**Search over number of layers for a chosen ionisation energy of InS (P6_3/mmc)**

Question: at which number of layers does the ionisation energy of InS (P6_3/mmc) reach 6.553 eV, within 0.030 eV? I answer it with optB86b-vdW calculations in VASP 6.6.1. Before these calculations I had relaxed all crystal structures with PBE+D3(BJ). My calculations are restricted to 1, 2, 3 and 4 layers, so the answer has to come from those runs.

Starting point: 3 layers, giving 6.130 eV.

Too low. With a single run I cannot tell the direction, so I make a second run at 4 layers, which gives 6.050 eV.

The last step went the wrong way. At 2 layers, on the opposite side, I get 6.267 eV.

Closer, but not there yet. I go on to 1 layer, which gives 6.558 eV.

Close enough to 6.553 eV. I stop the search after four runs.